The runs below search 9 films that contain potassium for one with an ionisation energy of 4.627 eV, within 0.100 eV. Candidates are taken in turn, and each is calculated with PBE+D3(BJ) in VASP 6.6.1. The crystal structures used here had already been relaxed with PBEsol before these calculations were run. The following table lists the candidates together with their band gap, which earlier calculations had already provided.

| candidate | crystal structure | film | band gap (eV) |
|---|---|---|---|
| K2Be2AsP(11-20) | P-6m2 | 7.6 Å | 1.56 |
| KC(100) | Immm | 9.3 Å | 2.82 |
| KClO4(001) | Pnma | 10.9 Å | 5.59 |
| KNaLi2Te2(110) | Pmma | 7.0 Å | 1.78 |
| KAgSiO3(001) | C2/c | 10.0 Å | 2.17 |
| KF(110) | rock salt | 5.6 Å | 4.37 |
| KHS(110) | P2_1/m | 9.5 Å | 3.24 |
| KCl(001) | rock salt | 6.2 Å | 4.99 |
| CsKBr2(11-20) | P-3m1 | 7.1 Å | 3.84 |

Since earlier results for films that contain potassium show that those with a larger band gap mostly also have a higher ionisation energy, the band gap served as a guide in choosing the next candidate.

For KNaLi2Te2(110), the first crystal tried, the result is 4.419 eV. Since the value lies below the target, the search moves to a larger band gap and takes KAgSiO3(001) (2.17 eV), which yields 3.902 eV. With KAgSiO3(001), the result moved the wrong way despite the rule of thumb, so other factors besides the band gap play a part. The search is continued. Being below the target, this calls for a larger band gap. The next candidate is therefore KHS(110), whose band gap of 3.24 eV leads to 4.601 eV. That result matches the target of 4.627 eV, so this crystal is the one that was sought.